# Finding the pressure that gives GaInTe2 (I4/mcm) a chosen mean nearest-neighbour distance

We seek the pressure at which GaInTe2 (I4/mcm) has a mean nearest-neighbour distance of 2.8249 Å, within 0.0020 Å. The calculations use HSE06 in VASP 6.6.1. The available settings are 0, 1, 2 and 4 GPa. No others can be used.

First run: at 0 GPa, the value is 2.8368 Å. The value so far is too high. We know that pressure usually brings the atoms closer together. The next setting is therefore 1 GPa. It gives 2.8245 Å.

This is close enough. The search is complete after two runs. For exactly 2.8249 Å, interpolation gives a setting of about 0.97 GPa.